# Finding a crystal with a given density among crystals that contain rhenium

Here is a search problem. Which of these 15 crystals that contain rhenium has a density of 11.226 g/cm³ to within 0.500 g/cm³? We answer it with VASP 6.6.1 at the PBEsol level, one candidate after another.

For every candidate the mean atomic mass is already known. Here it is:

| candidate | structure | mean atomic mass (u) |
|---|---|---|
| AlCoNiRe | P4mm | 83 |
| ReB3 | R-3m | 55 |
| ReW | CsCl type | 185 |
| V3Pt2Re3 | P-6m2 | 138 |
| Re3Mo | P6_3/mmc | 164 |
| Zr2Cr2ReW | C2/m | 109 |
| ReO3 | ReO3 type | 59 |
| ReSi | P2_13 | 107 |
| ReW3O12 | Cm | 58 |
| GaPt2Re | Heusler | 162 |
| Ba2ReWO6 | Fm-3m | 74 |
| NaAgRe2O8 | I-4 | 53 |
| TaReW | Amm2 | 184 |
| Re2W3 | R-3m | 185 |
| CrRe2O9 | P4/mmm | 47 |

Among crystals that contain rhenium, a higher mean atomic mass has mostly gone with a higher density in earlier results, which tells us where to look.

Starting with Re2W3, we get 20.053 g/cm³. That's above the target. Next is AlCoNiRe, whose mean atomic mass is lower at 83 u, and it gives 11.563 g/cm³. That matches the target of 11.226 g/cm³, so the search ends with this crystal.